The aim is to find the thickness of a hydrogen-capped film with (110) faces at which the band gap of Si (diamond) reaches 1.666 eV, to within 0.060 eV. Calculations with HSE06 in Quantum ESPRESSO are used for this. The crystal structures had been relaxed beforehand with PBEsol. Runs can be performed only at 3.8, 5.8, 7.7 and 9.6 Å.

Starting at 7.7 Å gives 1.867 eV.

As the value is too high and the direction is not yet known, the next run is at 3.8 Å. It yields 2.877 eV.

That moved away from the target. Going the other way, to 9.6 Å, gives 1.695 eV.

The result is close enough to the target, and no further runs are needed.